Matching a wanted elastic constant C12 across crystals of space group R-3m that contain sulfur

Which of 10 crystals of space group R-3m that contain sulfur has an elastic constant C12 of 91.3 GPa, within 3.0 GPa? The elastic constant C12 is calculated with r2SCAN in the unnamed code, one candidate at a time.

Earlier calculations give the mean nearest-neighbour distance of each candidate:

| candidate | mean nearest-neighbour distance (Å) |
|---|---|
| Ti2Ni3S2 | 2.285 |
| ZrSn3S8 | 2.579 |
| CsCrS2 | 2.706 |
| Hf2Ni3S2 | 2.339 |
| Ir3Sn2S2 | 2.456 |
| Sn2SeS3 | 2.604 |
| KCrS2 | 2.618 |
| BaHgS2 | 2.524 |
| Mg3Sn2S2 | 2.646 |
| Ge2SeS3 | 2.445 |

For crystals of space group R-3m that contain sulfur, earlier results link mean nearest-neighbour distance and elastic constant C12: where the mean nearest-neighbour distance is larger, the elastic constant C12 is mostly lower. This trend guides the choice.

The calculation for KCrS2, the first candidate, gives 31.3 GPa. Too low, so we move to a smaller mean nearest-neighbour distance. For Hf2Ni3S2, with 2.339 Å, the result is 92.3 GPa. This crystal is the one sought, and the search ends.